Which of 8 films that contain titanium has a density of states near the Fermi level of 0.99 states/eV per atom, within 0.02 states/eV per atom? To find out, we calculate the density of states near the Fermi level with PBEsol in VASP 6.6.1 for one candidate after another.

Earlier calculations give the mean nearest-neighbour distance for every candidate, as shown in the following table.

```
candidate        crystal structure                     film  mean nearest-neighbour distance (Å)
Hf2TiN3(001)                  Immm                   18.7 Å                                2.157
TiCu2(001)                    Cmcm                    4.4 Å                                2.508
TiCo(110)                        –   8 Å, Ti at the surface                                2.448
TiCu(001)                   P4/nmm                    5.8 Å                                2.551
Ti3AlSi2(100)                    –  10 Å, Al at the surface                                2.468
TiAl(101)                   P4/mmm                    6.9 Å                                2.741
TiAl2CoNi2(010)               Amm2                    4.1 Å                                2.425
Ti2NiPtSi2(010)             P2_1/m                    5.6 Å                                2.378
```

The choice is guided by what earlier results show for films that contain titanium: where the mean nearest-neighbour distance is larger, the density of states near the Fermi level is mostly higher as well.

We start with TiAl(101). Its density of states near the Fermi level is 1.27 states/eV per atom. The value is too high, which points to a smaller mean nearest-neighbour distance. The next choice, TiCu(001) at 2.551 Å, yields 2.28 states/eV per atom. The rule of thumb fails for TiCu(001), whose result lies further from the target. So the mean nearest-neighbour distance is not the only thing that counts. We continue the search. Since the result exceeds the target, the next choice is Hf2TiN3(001), whose mean nearest-neighbour distance of 2.157 Å is smaller. It yields 0.49 states/eV per atom. The value lies below the target. The next candidate, Ti2NiPtSi2(010), has a larger mean nearest-neighbour distance of 2.378 Å and yields 1.00 states/eV per atom. That is within tolerance: Ti2NiPtSi2(010) gives 1.00 states/eV per atom. The search is finished after four runs.